Candidates from a set of 12 crystals of space group P3m1 that contain selenium are calculated one at a time with PBE in the unnamed code, until one shows a band gap of 0.407 eV within 0.060 eV. We collect the formation energy of the candidates, taken from earlier calculations, in the following table.

| candidate | formation energy (eV/atom) |
|---|---|
| MgZrSeC | -0.23 |
| MgZnSeS | -1.00 |
| CdHgSeS | -0.41 |
| Cd3HgSeS3 | -0.52 |
| Mg2Zn2Cd2Se5S | -0.84 |
| CaZrSeC | -0.49 |
| MgZnSe2 | -0.97 |
| FeCuSeO | -0.40 |
| Zn6TeSe4S | -0.66 |
| Zn2Cd2SeS3 | -0.67 |
| MgZn3Se2S2 | -0.87 |
| Hg6TeSe4S | -0.18 |

In earlier results for crystals of space group P3m1 that contain selenium, the band gap is mostly smaller where the formation energy is higher. This guides which candidate we examine next.

A first calculation for MgZn3Se2S2 gives 1.454 eV. This is too high, so we turn to a crystal with a higher formation energy: CdHgSeS, with -0.41 eV/atom, gives 0.000 eV. The last two results place the target at a formation energy of about -0.54 eV/atom on a straight line. Nearest among the remaining crystals is Cd3HgSeS3 (-0.52 eV/atom), which gave 0.329 eV. To bring the value up, we select Zn6TeSe4S, whose formation energy of -0.66 eV/atom is lower, and obtain 0.337 eV. Being below the target, this points to a crystal with a lower formation energy, and Zn2Cd2SeS3, at -0.67 eV/atom, yields 0.650 eV. Search terminated without result. From the results so far and the search rule, the sought crystal should have a formation energy between -0.67 eV/atom and -0.66 eV/atom. None of the untried candidates falls in this interval. Closest value obtained: 0.337 eV, for Zn6TeSe4S.